Task: find the pressure at which KLaS2 (R-3m) has a band gap of 3.482 eV, within 0.009 eV. The runs use HSE06@PBE in GPAW 26.7.0. Before these calculations, the structures were relaxed with PBEsol. Runs are possible only at 0, 1.5, 3 and 4.5 GPa.

First run: 4.5 GPa. Result: 3.362 eV. The first run sat at an end of the range. Its value was too low. So only the settings on one side are left. We try 1.5 GPa next and get 3.480 eV. The result is close enough to 3.482 eV. The search ends after two runs.